# Search for the biaxial strain in the (110) plane that yields a target volume per atom in BaTiO3 (cubic perovskite)

The biaxial strain in the (110) plane at which the volume per atom of BaTiO3 (cubic perovskite) reaches 11.893 Å³, within 0.040 Å³, is determined from PBEsol calculations performed with VASP. No settings other than -4.5, -3, -1.5 and 0 % were available for the calculations.

At 0 %, a value of 12.650 Å³ is obtained. The current value was too high. Given that stretching a crystal usually gives it more volume, a run at −1.5 % was carried out, and 12.383 Å³ was found.

Linear estimation based on the last two runs gives a setting of about −4.3 %. The run at −4.5 %, the closest available, results in 11.868 Å³. This result is within the tolerance, so the search was concluded.

All runs described above are listed in the table below in the order in which they were performed.

```json
[
  {"strain (%)": 0, "volume per atom (Å³)": 12.650},
  {"strain (%)": -1.5, "volume per atom (Å³)": 12.383},
  {"strain (%)": -4.5, "volume per atom (Å³)": 11.868}
]
```